For Si (diamond), the question is which biaxial strain in the (111) plane brings the density to 2.36 g/cm³ within 0.01 g/cm³. Calculations with spline MEAM in LAMMPS were used to find out. Because the available runs cover just -2, -1, 0, +1 and +2 %, the question can only be answered to the resolution of these settings.

A first run was made at 0 %, and the result is 2.33 g/cm³. It is known that stretching a crystal usually lowers its density. As the result up to this point was too low, this pointed towards −1 %, which gave 2.36 g/cm³. This is within the tolerance, so the search ended here.